The question is at which biaxial strain in the (0001) plane the volume per atom of ScGa2InO6 (R3) reaches 10.639 Å³, within 0.020 Å³. Calculations with PBEsol in the unnamed code answer it. Runs could be performed at -3, -2, -1 and 0 % and at no other settings.

The initial run at 0 % yields 10.884 Å³.

The result is too high, and because stretching a crystal usually gives it more volume, the search moves to −2 %, where the value is 10.641 Å³.

With this value inside the tolerance, no further runs are needed.